Finding the pressure at which KTaO3 (cubic perovskite) reaches a target lattice parameter a

At which pressure does the lattice parameter a of KTaO3 (cubic perovskite) reach 3.960 Å, within 0.005 Å? Runs with PBEsol in VASP answer this. Only the settings 0, 5, 10, 15 and 20 GPa are available for calculation, and no values in between can be run.

The first run, at 10 GPa, gives 3.932 Å. It is known that pressure usually shortens the lattice parameters. Because the current value is too low, the next run used 5 GPa and obtained 3.959 Å. Since the result is within the tolerance, the search ends.